Screening crystals of four elements for a wanted shear modulus

The question is which of 15 crystals of four elements has a shear modulus of 17 GPa, within 3 GPa. The shear modulus is calculated for one candidate at a time with SevenNet-l3i5 in SevenNet. Earlier calculations give the volume per atom for every candidate, listed below.

<table>
<tr><th>candidate</th><th>structure</th><th>volume per atom (Å³)</th></tr>
<tr><td>Al3NiPtIr</td><td>P4mm</td><td>13.64</td></tr>
<tr><td>V4Co4SiGe3</td><td>P-43m</td><td>13.98</td></tr>
<tr><td>Ca2ZrTiO6</td><td>P4/mmm</td><td>13.09</td></tr>
<tr><td>BaSr2Hf3O9</td><td>P4/mmm</td><td>14.41</td></tr>
<tr><td>Ga5Sb2PN2</td><td>Cm</td><td>19.25</td></tr>
<tr><td>Y2ScBN4</td><td>I4/mmm</td><td>12.53</td></tr>
<tr><td>Ca9Ge2SnO3</td><td>P-3m1</td><td>21.80</td></tr>
<tr><td>GaCuHg2S4</td><td>Ama2</td><td>22.77</td></tr>
<tr><td>Hf4CrCN4</td><td>R3m</td><td>11.36</td></tr>
<tr><td>CrMoSiC</td><td>R3m</td><td>12.02</td></tr>
<tr><td>NdYTa2O8</td><td>P2</td><td>13.12</td></tr>
<tr><td>Sr2CdSi2O7</td><td>P-42_1m</td><td>15.37</td></tr>
<tr><td>AlGa2InSb4</td><td>Cm</td><td>31.42</td></tr>
<tr><td>HfTiV2O8</td><td>Immm</td><td>10.98</td></tr>
<tr><td>Mg2SnPBr3</td><td>P4/mmm</td><td>25.66</td></tr>
</table>

In crystals of four elements, the volume per atom and shear modulus have tended to move in opposite directions in earlier results: a larger volume per atom mostly means a lower shear modulus. That guides the search.

I started with BaSr2Hf3O9, whose shear modulus comes out as 97 GPa.

The value is above the target. A crystal with a larger volume per atom is needed, so I took AlGa2InSb4 (volume per atom of 31.42 Å³), and it gives 16 GPa.

This crystal matches the target within tolerance, which ends the search.